This part concerns LaZrBr2 (single layer). Using PBE calculations in VASP, I search for the biaxial strain in its plane at which its mean nearest-neighbour distance is 2.9398 Å, give or take 0.0008 Å. Runs are possible only at 0, +1.2, +2.4 and +3.6 %, so the answer has to come from these settings.

At 0 % I get 2.9338 Å. The value so far was too low. Since stretching a crystal usually moves its atoms apart, I moved to +1.2 %, on the side this points to, and obtained 2.9394 Å. Since this is within the tolerance, no further runs were needed.